Goal: a mean nearest-neighbour distance of 2.00 Å, within 0.03 Å, among 8 crystals of space group Pmmm. Method PET-OMat-S, program UPET 0.3.1, one crystal per run.

Candidates with their known mean atomic mass:

```json
[
  {"candidate": "TaGaNi3Cu3", "mean atomic mass (u)": 77},
  {"candidate": "AlFeNiIr", "mean atomic mass (u)": 83},
  {"candidate": "YSc2BN4", "mean atomic mass (u)": 31},
  {"candidate": "VPdPt", "mean atomic mass (u)": 117},
  {"candidate": "FePdPt2", "mean atomic mass (u)": 138},
  {"candidate": "Hf2RuSiN4", "mean atomic mass (u)": 68},
  {"candidate": "HfNbV2O8", "mean atomic mass (u)": 42},
  {"candidate": "Mn3Co3Ni2N2", "mean atomic mass (u)": 49}
]
```

Previous results for crystals of space group Pmmm: higher mean atomic mass, mostly larger mean nearest-neighbour distance. Used to order the candidates.

Run 1, FePdPt2: mean nearest-neighbour distance 2.67 Å. Too high, so the search moves to a lower mean atomic mass. Hf2RuSiN4, with 68 u, gives 2.07 Å. Linear estimate: mean atomic mass about 60 u. Closest remaining candidate Mn3Co3Ni2N2 (49 u): 2.02 Å. That meets the target of 2.00 Å, so this crystal is the one looked for. Stopped after three runs.